Adjusting the share of Ga replaced by Gd to set the lattice parameter a of Ga2O3 (R-3c)

We sought the share of Ga replaced by Gd at which Ga2O3 (R-3c) had a lattice parameter a of 5.652 Å, within 0.050 Å, and answered the question with r2SCAN in the unnamed plane-wave code. No settings other than 0, 25, 50, 75 and 100 % could be used for the runs.

A first run was made at 100 %. It gave 5.899 Å.

The first run used the extreme setting at one end of the available range, and its value was already too high. Only settings on one side of it could therefore bring the value down, and the next run used 75 %, which gave 5.677 Å. The result was therefore close enough to the target of 5.652 Å, and no further runs were made.